The question here is at which pressure the shortest interatomic distance of SnTe (rock salt) reaches 3.036 Å, within 0.020 Å. Calculations with r2SCAN in the unnamed code are used to answer it. The available settings are limited to -2, -1, 0, 0.9, 2.1, 4.5, 9, 15, 22.5 and 30 GPa, and no runs are possible between or beyond them.

Starting at 0 GPa, the calculation gives 3.186 Å. The value so far is too high. Since pressure usually brings the atoms closer together, the next run moves to 9 GPa, which gives 3.032 Å.

The value falls within the tolerance of the target, which completes the search in two runs. By interpolation between the runs, the setting for exactly 3.036 Å is about 8.766 GPa.